Which biaxial strain in the (100) plane brings the volume per atom of FeNi2Pt (Pmma) to 12.5 Å³, within 0.1 Å³, can be answered with PBEsol calculations in VASP 6.6.1, and that is what was done here. We can run the calculation at -1.5, 0, +1.5 and +3 % and at no other setting.

At −1.5 %, the first result is 11.8 Å³. Because stretching a crystal usually gives it more volume, a result that is too low points toward 0 %. Running that setting gives 12.0 Å³. Drawing a straight line through the two most recent points puts the target near +3.8 %, so the next run is at +3 %, the closest setting available, and it yields 12.5 Å³. That falls within the tolerance, so no further runs are needed.